For 10 crystals of space group Pm-3m that contain potassium, the density is computed one by one with PBE using VASP 6.6.1, until a value of 0.84 g/cm³ within 0.05 g/cm³ is found. Each candidate is listed with its mean atomic mass, which is known beforehand.

| candidate | mean atomic mass (u) |
|---|---|
| K3SrAg3 | 75.50 |
| K3TeH | 49.18 |
| K4I3Br | 77.12 |
| K3RuP | 49.87 |
| K3OF | 30.46 |
| Cs3KSb | 111.92 |
| K3SbI | 73.19 |
| K3Ca3Se | 45.21 |
| K | 39.10 |
| K3SBr | 45.85 |

The choice is guided by earlier results for crystals of space group Pm-3m that contain potassium, in which the density is mostly higher where the mean atomic mass is higher. The first crystal calculated is K3RuP, with a density of 1.81 g/cm³. Too high a value calls for a lower mean atomic mass, and K, with 39.10 u, is calculated next, yielding 0.81 g/cm³. The search is ended here, since this crystal is the one sought. It was found after two runs.